## Search among films with (11-20) faces for a crystal with a prescribed surface energy

Among 10 films with (11-20) faces, we searched for one with a surface energy of 2.107 J/m², within 0.070 J/m², calculating one candidate at a time with MACE at the MACE-MPA-0 level. Table entries below give the mean nearest-neighbour distance of each candidate as known from earlier calculations.

| candidate | crystal structure | film | mean nearest-neighbour distance (Å) |
|---|---|---|---|
| Mg3ZnO4(11-20) | P3m1 | 4.9 Å | 1.93 |
| BaTiNi2Sb2(11-20) | R3m | 6.4 Å | 2.56 |
| AlGaSbAs(11-20) | P3m1 | 8.4 Å | 2.53 |
| ZrNbN2(11-20) | P-6m2 | 6.1 Å | 2.14 |
| MgCd2Te3(11-20) | P3m1 | 7.0 Å | 2.80 |
| InPdSn(11-20) | P3m1 | 8.6 Å | 2.68 |
| CdSnTe3(11-20) | R3m | 6.6 Å | 2.83 |
| CoPt(11-20) | WC type | 9.4 Å | 2.52 |
| Al2SbP(11-20) | R3m | 16.6 Å | 2.43 |
| AlGa2SbAs2(11-20) | P3m1 | 4.1 Å | 2.48 |

Among films with (11-20) faces, a larger mean nearest-neighbour distance has mostly gone with a lower surface energy in earlier results, and the choice of candidates is guided by this. Calculated first, InPdSn(11-20) has a surface energy of 0.545 J/m². As the result is too low, ZrNbN2(11-20) was taken next because of its smaller mean nearest-neighbour distance, 2.14 Å, and it gives 2.072 J/m². This crystal is therefore the one that was looked for, and the search ends after two runs.